### The elastic constant C33 of crystals that contain scandium: selection of a crystal with the wanted value

From 11 crystals that contain scandium, a crystal with an elastic constant C33 of 187.94 GPa, within 10.00 GPa, is to be found. Candidates are calculated singly with MACE-MPA-0+D3(BJ) in MACE.

Earlier calculations give the following values of volume per atom for the candidates.

<table>
<tr><th>candidate</th><th>volume per atom (Å³)</th></tr>
<tr><td>ScAlO3 (P6_3/mmc)</td><td>10.4</td></tr>
<tr><td>Cs2ScCoBr6 (P-3m1)</td><td>32.0</td></tr>
<tr><td>YSc3GaN5 (R3m)</td><td>11.4</td></tr>
<tr><td>RbScH4 (I-4m2)</td><td>15.7</td></tr>
<tr><td>Lu2ScGaO6 (P-6m2)</td><td>12.4</td></tr>
<tr><td>LuScAl2O6 (R3)</td><td>9.9</td></tr>
<tr><td>ScAl3O6 (R3)</td><td>9.3</td></tr>
<tr><td>MgSc2SiO6 (P-6m2)</td><td>10.7</td></tr>
<tr><td>MgSc2SnO6 (P-6m2)</td><td>12.1</td></tr>
<tr><td>ScTaO4 (I-4m2)</td><td>13.3</td></tr>
<tr><td>LaSc2N3 (P-3m1)</td><td>13.2</td></tr>
</table>

For crystals that contain scandium, earlier calculations indicate that the elastic constant C33 is mostly lower where the volume per atom is larger. Candidates are selected with this in mind. An elastic constant C33 of 284.05 GPa is obtained for ScAlO3, the first candidate. Since the value is too high, RbScH4 is calculated next for its larger volume per atom of 15.7 Å³. The result is 108.64 GPa. A straight line through the last two results puts the target at a volume per atom of about 13.3 Å³. ScTaO4 comes nearest among those left (13.3 Å³) and gives 194.09 GPa. With three runs made in total, this crystal is identified as the one sought.